This memo reports a search for the pressure at which WSi2 (I4/mmm) has a density of 10.384 g/cm³, to within 0.030 g/cm³. All runs use PET-OMAD-S in UPET 0.3.1. Runs are available only at 0, 5, 10 and 15 GPa.

At 0 GPa, the starting point, the result is 9.932 g/cm³. At this stage the value is too low. Given that pressure raises the density, 5 GPa is the setting to try. It returns 10.157 g/cm³. A straight line through the last two runs reaches the target at about 10.0 GPa. The nearest available setting is 10 GPa, which gives 10.367 g/cm³. The result meets the target (10.384 g/cm³) within tolerance. Search complete.

For reference, the runs are tabulated here in the sequence in which they were carried out.

```
pressure (GPa)  density (g/cm³)
0                         9.932
5                        10.157
10                       10.367
```